The task is to find, among 11 sheets that contain sulfur, a crystal with an electron affinity of 5.497 eV to within 0.050 eV. Each candidate is calculated in turn with LDA in GPAW. Before these calculations, the structures had been relaxed with r2SCAN+D3(BJ).

The table below gives the band gap of each candidate, taken from earlier calculations.

```
candidate           form  band gap (eV)
InS         single layer          1.685
SrBiS2F     single layer          0.739
MoS2            5 layers          0.941
Hf2Se3S         2 layers          0.470
Pt2SnSe4S2  single layer          1.613
Bi2S2O          2 layers          0.613
W2SeS3      single layer          1.754
ZrSeS       single layer          0.678
HfTiS4          2 layers          0.380
HfSn2Se5S   single layer          0.287
Zr2Se3S     single layer          0.399
```

Among sheets that contain sulfur, a larger band gap has mostly gone with a smaller electron affinity in earlier results, which helped direct the search.

For the first candidate, W2SeS3, the calculation gives 4.045 eV. This is too low, so a crystal with a smaller band gap comes next: HfTiS4, whose band gap is 0.380 eV. It gives 5.875 eV. A straight line through the last two results puts the target at a band gap of about 0.664 eV. Of the remaining candidates, ZrSeS comes closest (0.678 eV), and it gives 5.386 eV. A linear estimate from the last two results places the target near a band gap of 0.610 eV, so we take Bi2S2O, the closest remaining candidate at 0.613 eV, which yields 4.642 eV. Against the rule of thumb, the step to Bi2S2O moved the result away from the target. The band gap is therefore not all that matters, and we carry on. With the result too low, the search moves to Zr2Se3S, whose band gap of 0.399 eV is smaller, and obtains 5.497 eV. That places it within the tolerance, and the search concludes after five runs.